## Finding a crystal with a chosen band gap among crystals of space group C2/m

The question is which of 11 crystals of space group C2/m has a band gap of 1.97 eV, within 0.07 eV. The band gap is calculated for one candidate at a time with PBEsol in VASP.

Earlier calculations give the mean nearest-neighbour distance of each candidate. The table lists these values.

```
candidate  mean nearest-neighbour distance (Å)
TiNb2Al9                                  2.70
LiFeAgTe2                                 2.68
YAl2Cu3O6                                 1.89
Ta6Mo                                     2.77
Sr2TaAlS6                                 2.49
Mg5ZnS6                                   2.56
TaPt2Te6                                  2.71
K2BaSnO4                                  2.31
HfV3O8                                    1.92
BaNa2SnO4                                 2.23
YInCu2O4                                  1.92
```

Earlier results for crystals of space group C2/m show a trend. Those with a larger mean nearest-neighbour distance mostly have a smaller band gap. This guides the choice of candidate. The first candidate is HfV3O8. Its band gap comes out as 0.00 eV. This is below the target. The next candidate should have a smaller mean nearest-neighbour distance. The choice is YAl2Cu3O6 (1.89 Å), which gives 2.01 eV. This crystal is the one that was looked for.